## Choosing the share of Ta replaced by Ti that gives TaC (rock salt) its target bulk modulus

We seek the share of Ta replaced by Ti at which TaC (rock salt) has a bulk modulus of 288.1 GPa (tolerance 4.0 GPa). The bulk modulus is calculated with PBEsol, using VASP. The runs are restricted to 0, 25, 50, 75 and 100 %, and no other settings are available.

At 25 % the result is 329.1 GPa. The result is too high. To find the direction a second run is needed: at 0 % it gives 345.7 GPa. A straight line through the last two runs reaches the target at about 87 %. The nearest available setting is 75 %, which gives 289.3 GPa. This falls within the tolerance, which ends the search.

The following table sets out each run in turn, in the order in which the calculations were made.

| share replaced (%) | bulk modulus (GPa) |
|---|---|
| 25 | 329.1 |
| 0 | 345.7 |
| 75 | 289.3 |